The band gap of MgCl2 (R-3m) is to reach 7.769 eV within 0.030 eV. The biaxial strain in the (0001) plane needed is found by calculations with G0W0@PBE in VASP. Structures were relaxed beforehand with PBE+D3(BJ). Calculations can be run at -1.2, 0, +1.2 and +2.4 % and at no other settings.

At 0 %: 8.138 eV. The result is too high, but a single run does not give the direction. At +2.4 %: 7.789 eV. The search is complete after two runs, as this result lies within tolerance.